# Biaxial strain in the (0001) plane and the band gap of AlGaO3 (R3): locating a target value

The task is to find the biaxial strain in the (0001) plane at which AlGaO3 (R3) has a band gap of 3.430 eV. A deviation of 0.020 eV is allowed. Each run is a calculation with PBE, done in CP2K 2026.2. A calculation is possible at 0, +0.75, +1.5 and +2.25 %, but at no other setting.

First, a run at +1.5 %. This gives 3.275 eV. The value is below the target. We do not yet know the direction. A second run at 0 % gives 3.557 eV.

The last two runs define a straight line. On it, the target lies at roughly +0.68 %. The closest setting we can use is +0.75 %, which gives 3.419 eV. That is within the tolerance, and no further run is needed.